Of 12 crystals that contain silicon, I want the one whose net spin moment per atom is 0.682 μB, within 0.030 μB. Calculations with PBE in Quantum ESPRESSO are done for one candidate at a time. Before these calculations, all structures were relaxed with PBEsol. Below, the candidates are listed with their density of states near the Fermi level, taken from earlier calculations.

```
candidate           DOS within 0.2 eV of the Fermi level (states/eV per atom)
Fe2ReSi (Heusler)                                                       0.697
La2NiSiO6 (P4/mmm)                                                      0.165
La2FeSiO6 (P4/mmm)                                                      0.214
La2CoSiO6 (P4/mmm)                                                      0.204
VPt4Si3 (Pm)                                                            0.571
ZrVIrSi2 (I-4m2)                                                        0.609
MnCo2Si (Heusler)                                                       0.292
La2MnSiO6 (P4/mmm)                                                      0.213
FeSi (P6_3/mmc)                                                         0.986
MnFe2Si (Heusler)                                                       0.984
CoPt5Si2Ge (Pm)                                                         0.514
CrMo2Si2N5 (R3m)                                                        0.516
```

Earlier results for crystals that contain silicon show that those with a higher density of states near the Fermi level mostly have a larger net spin moment per atom. This guides the choice of the next candidate.

The calculation for La2FeSiO6, the first candidate, gives 0.274 μB.

Below target. The next choice is CrMo2Si2N5, with a higher density of states near the Fermi level of 0.516 states/eV per atom, giving 0.000 μB.

The result for CrMo2Si2N5 moved away from the target, against the rule of thumb, so density of states near the Fermi level is not all that matters. The search continues. Since the value is too low, a higher density of states near the Fermi level is needed. FeSi has 0.986 states/eV per atom and gives 0.716 μB.

The last two results, on a straight line, call for a density of states near the Fermi level near 0.964 states/eV per atom. MnFe2Si comes closest with 0.984 states/eV per atom and gives 0.751 μB.

MnFe2Si does not follow the rule of thumb: its result moved away from the target. So density of states near the Fermi level is not the whole story. The search goes on. Since the value is too high, a lower density of states near the Fermi level is needed. Fe2ReSi has 0.697 states/eV per atom and gives 0.664 μB.

With this, the crystal that meets the target of 0.682 μB is found, and the search ends.